**Target maximum zone-centre phonon frequency without LO shift in crystals with the Heusler structure that contain gold: candidate search**

Search among 8 crystals with the Heusler structure that contain gold for a maximum zone-centre phonon frequency without LO shift of 210.90 cm⁻¹, within 4.00 cm⁻¹. Method: PBEsol in SIESTA 5.4.2, one candidate per run.

The volume per atom of each candidate is known from earlier calculations:

| candidate | volume per atom (Å³) |
|---|---|
| HfGaAu2 | 17.4 |
| Zn2NiAu | 13.5 |
| ScAuPb2 | 23.3 |
| MnAlAu2 | 15.8 |
| ScGa2Au | 17.1 |
| ScAg2Au | 17.5 |
| CdAg2Au | 17.5 |
| AlCu2Au | 13.7 |

Among crystals with the Heusler structure that contain gold, a larger volume per atom mostly goes with a lower maximum zone-centre phonon frequency without LO shift, according to earlier results. The search uses this.

1. The search begins with HfGaAu2, which gives 133.17 cm⁻¹.
2. Below target. Zn2NiAu, whose volume per atom is smaller at 13.5 Å³, gives 208.50 cm⁻¹.

This meets the target. Result: Zn2NiAu, 208.50 cm⁻¹, after two runs.